Which of 10 crystals that contain gallium has a c-axis lattice thermal conductivity at 300 K of 70.10 W/(m K), within 2.00 W/(m K)? We calculate the c-axis lattice thermal conductivity at 300 K one candidate at a time with PET-OMAD-S in UPET. Values of the transverse speed of sound from earlier calculations are available for all candidates and appear in the table that follows.

```
candidate	transverse speed of sound (km/s)
ScAl2Ga3N6 (P-4m2)	4.1
Sc2GaN3 (P-3m1)	4.4
Al2GaN3 (I-4m2)	5.1
MgGa2GeN4 (I-4)	4.2
Ga3AsP2 (P3m1)	3.0
AlGa2AsP2 (I-4m2)	3.3
Al2Ga4Sb3P3 (P3m1)	2.6
GaAlP2 (R3m)	3.5
AlGa2InAs4 (P-4m2)	2.5
Mg2GaIn3O8 (R-3m)	3.2
```

Since earlier results for crystals that contain gallium show a higher transverse speed of sound mostly accompanying a higher c-axis lattice thermal conductivity at 300 K, the search among them relied on this tendency. Starting with AlGa2AsP2, the calculated c-axis lattice thermal conductivity at 300 K is 18.87 W/(m K). The value falls short of the target, so the next candidate has a higher transverse speed of sound. This is Al2GaN3, with 5.1 km/s, and it gives 71.67 W/(m K). That places it within the tolerance, and the search concludes after two runs.